The goal is the strain along [001] under uniaxial stress that brings the transverse strain of SrCu2O2 (I4_1/amd) to −0.91 %, with a tolerance of 0.10 %. The runs use PET-OMAD-S in UPET. For this question, the workflow performs runs at -2, -1, +1 and +2 % and at no intermediate setting.

The search begins at −2 %, with a result of 1.15 %.

The current result is too high, and a crystal that is stretched in one direction usually shrinks across it. The next run therefore uses +1 % and yields −0.49 %.

A linear estimate from the last two runs puts the target near +1.8 %. We run at +2 %, the closest available setting, and obtain −0.96 %.

This value falls within the tolerance, and the search concludes.